### Looking through point defects in crystals that contain silicon for a suitable maximum gap near the Fermi level

This part looks for a crystal among 10 point defects in crystals that contain silicon whose maximum gap near the Fermi level is 4.4 eV, with a tolerance of 0.1 eV. Candidates are calculated one after the other with PBEsol, using the unnamed code. For each candidate, the distance to the site's neighbours has been calculated before, and the values are given in the table below.

```
candidate	crystal structure	defect	mean distance to neighbours (Å)
Si2CN4	Aea2	Sn-doped, cell of 28 atoms	1.8839
Si3Ge	P2/m	Al-doped, cell of 32 atoms	2.4319
ZnSiP2	I-42d	10% Sn	2.4810
Mg2SiO4	P-3m1	B-doped, cell of 42 atoms	1.4977
ZnAg2SiS4	Pc	Cd-doped, cell of 32 atoms	2.4979
CdSiP2	I-42d	Ge-doped, cell of 32 atoms	2.3276
CdCuAgSiS4	I-4	Br-doped, cell of 32 atoms	2.7948
Cu2HgSiTe4	I-42m	Sb-doped, cell of 40 atoms	2.8490
Si7Ge	Pmm2	P-doped, cell of 32 atoms	2.3319
Si3N4	P6_3/m	Pd-doped, cell of 42 atoms	1.9846
```

Earlier results for point defects in crystals that contain silicon show that those with a larger distance to the site's neighbours mostly have a lower value of the maximum gap near the Fermi level. This was used to guide the choice of candidates.

The first calculation is for Ge-doped CdSiP2 and gives 1.2 eV.

This is too low, so the next candidate has a smaller distance to the site's neighbours: B-doped Mg2SiO4, with 1.4977 Å. It gives 4.5 eV.

This matches the target of 4.4 eV within the tolerance, so the search among the crystals ends here.